**Tuning the band gap of Li2S (antifluorite) by pressure**

The pressure at which the band gap of Li2S (antifluorite) equals 3.00 eV within 0.02 eV is sought. Calculations are carried out with WC in SIESTA. Runs are possible at the following settings only: 0, 5, 10, 15 and 20 GPa.

A first calculation at 15 GPa yields 3.07 eV.

With the value too high and the direction unknown, the next run is placed at 10 GPa, where 3.15 eV is found.

The last two runs are joined by a straight line, which meets the target at roughly 19.4 GPa. A run at 20 GPa, the nearest available setting, yields 3.00 eV.

With this result inside the tolerance, the search is complete after three runs.